# Volume per atom of Ba2TaBiO6 (Pmm2) tuned by strain along [010] under uniaxial stress

Aim of this series: the strain along [010] under uniaxial stress giving Ba2TaBiO6 (Pmm2) a volume per atom of 17.347 Å³ within 0.005 Å³, found from runs with PBEsol in VASP. Runs were possible only at -3, -2, -1 and 0 %.

Started at 0 %. Result: 17.364 Å³. Since the value was too high and stretching a crystal usually gives it more volume, the setting was moved to −2 %. That run gave 17.313 Å³. Fitting a straight line to the last two runs gave about −0.7 %. The closest setting on hand, −1 %, was run next and gave 17.347 Å³. That met the target within the tolerance. The search was closed after three runs.